# Finding the biaxial strain in the (001) plane at which GeSb (rock salt) reaches a target mean nearest-neighbour distance

We want a mean nearest-neighbour distance of 2.928 Å for GeSb (rock salt), within 0.001 Å. The setting to change is the biaxial strain in the (001) plane. All runs are PBE calculations in SIESTA. We can only run the calculation at 0, +1, +2 and +3 %. No other settings are available.

At 0 %, the first run gives 2.934 Å. The first setting lies at the end of the range. Its value is too high. So the search continues on the one side that is left, with +1 %. This gives 2.928 Å. This is close enough to 2.928 Å. The search ends after two runs.